Exercise: the pressure that gives BaCaSeO (P4/mmm) a chosen band gap

The band gap of BaCaSeO (P4/mmm) is to reach 3.79 eV, within 0.01 eV, by a suitable choice of pressure. Calculations with GLLB-SC in GPAW find it. The structures had been relaxed beforehand with a different method, PBE. The available settings are limited to 0, 1.5, 3 and 4.5 GPa.

Run 1, at 3 GPa, gives 3.70 eV.

The value is below the target, but one point gives no direction. A second run at 1.5 GPa gives 3.79 eV. The result meets the target 3.79 eV within the tolerance, so no further run is needed.